This search covers 11 elemental crystals. The aim is a maximum zone-centre phonon frequency without LO shift of 508.6 cm⁻¹, with a tolerance of 8.0 cm⁻¹, and the maximum zone-centre phonon frequency without LO shift is computed with PET-OMat-S in UPET 0.3.1 for one candidate at a time. We start from the mean nearest-neighbour distance of each candidate, which earlier calculations provide:

```
candidate      mean nearest-neighbour distance (Å)
Pd (P6_3/mmc)                                 2.78
Au (P6_3/mmc)                                 2.92
Gd (hcp)                                      3.56
Sb (R-3m)                                     2.95
Sn (P6_3/mmc)                                 2.88
Ga (Cmce)                                     2.53
Hf (P6/mmm)                                   2.95
Zn (hcp)                                      2.71
Al (P6_3/mmc)                                 2.84
Si (diamond)                                  2.37
Rh (hcp)                                      2.70
```

A useful guide comes from earlier results for elemental crystals: where the mean nearest-neighbour distance is larger, the maximum zone-centre phonon frequency without LO shift is mostly lower.

A first run for Hf yields 105.2 cm⁻¹. Since the value is too low, we picked Si, which has a smaller mean nearest-neighbour distance of 2.37 Å. The result is 506.2 cm⁻¹. This is within the tolerance, so this crystal is the one sought.